The runs below search 15 crystals with the antifluorite structure for one with an elastic constant C12 of 158 GPa, within 6 GPa. Candidates are taken in turn, and each is calculated with PBEsol in VASP 6.6.1. For each candidate, the formation energy is already available from earlier calculations and is collected in the table that follows.

\begin{tabular}{lr}
\hline
candidate & formation energy (eV/atom) \\
\hline
Ti2Ni & 0.06 \\
Rh2Sb & -0.29 \\
Al2Pd & -0.61 \\
Na2Te & -0.90 \\
Rb2S & -1.03 \\
Ga2Pd & -0.44 \\
Hg2Ge & 0.16 \\
Rb2Te & -0.99 \\
Rb2Se & -1.06 \\
In2Si & 0.22 \\
Al2Au & -0.46 \\
V2Ni & 0.49 \\
In2Ni & -0.16 \\
Ca2Ge & -0.61 \\
Ru2P & -0.33 \\
\hline
\end{tabular}

Among crystals with the antifluorite structure, earlier results indicate that a higher formation energy mostly goes with a higher elastic constant C12, so the search was steered by the formation energy of each candidate. The search begins with Al2Au, and the calculation gives 96 GPa. Since the value lies below the target, the search moves to a higher formation energy and takes Hg2Ge (0.16 eV/atom), which yields 50 GPa. With Hg2Ge, the result moved the wrong way despite the rule of thumb, so other factors besides the formation energy play a part. The search is continued. To bring the value up, the search turns to V2Ni, which has a higher formation energy of 0.49 eV/atom. Its result is 159 GPa. At 159 GPa, the result for V2Ni is close enough to 158 GPa, and the search stops after three runs.